Search for the share of Al replaced by In that gives AlSb (zinc blende) a target density

Sought: the share of Al replaced by In at which the density of AlSb (zinc blende) reaches 4.2 g/cm³, within 0.1 g/cm³. This is answered by calculations with PET-OMAD-S in UPET 0.3.1. Runs are restricted to the settings 0, 25, 50, 75 and 100 %.

The first run is made at 25 %. Result: 4.7 g/cm³. The result exceeds the target. To learn the direction, a second run is made at 0 %. It gives 4.2 g/cm³. With this, the target of 4.2 g/cm³ is matched within the tolerance. The search ends here.